The aim is to find the pressure at which V3Ag (Cu3Au type) has a lattice parameter a of 3.8053 Å, within 0.0020 Å. Method: PBEsol in VASP. Runs are possible only at the following settings: 0, 2.5, 5 and 7.5 GPa.

Starting at 0 GPa gives 3.8212 Å.

The value so far is too high. Since pressure usually shortens the lattice parameters, the next setting is 2.5 GPa. It gives 3.8044 Å.

The result lies within the tolerance, so no further run is needed.